# Step by step: reaching a chosen transverse strain in Ba2ZnWO6 (Fm-3m) by changing the strain along [110] under uniaxial stress

We want to find the strain along [110] under uniaxial stress at which Ba2ZnWO6 (Fm-3m) has a transverse strain of 0.4 %, allowing 0.1 % either way. Each run is a calculation with PBEsol in VASP 6.6.1. Runs are available at -2.4, -1.2, +1.2 and +2.4 % and at no other settings.

The first run, at +1.2 %, gives -0.3 %.

The result is too low, and a crystal that is stretched in one direction usually shrinks across it. Following that, we choose -2.4 % for the next run and obtain 0.8 %.

The straight line through our last two points crosses the target near -1.1 %. Running at -1.2 %, the closest setting, gives 0.4 %.

That is within the tolerance, and no further runs are needed.